**Na6CdSn2 (C2/m): finding the biaxial strain in the (100) plane for a given density**

Problem: at which biaxial strain in the (100) plane does the density of Na6CdSn2 (C2/m) reach 3.125 g/cm³, to within 0.007 g/cm³? This is answered by calculations with PET-MAD-S 1.6 in UPET 0.3.1. The runs are restricted to -3, -2, -1 and 0 %, and no other settings are available.

Run 1 at -2 %: 3.215 g/cm³. So far the result is too high, and stretching a crystal usually lowers its density. This points to -1 %, where we obtain 3.171 g/cm³. A straight line through the last two runs reaches the target at about 0.0 %. The nearest available setting is 0 %, which gives 3.125 g/cm³. That lies within the tolerance, and the search is complete after three runs.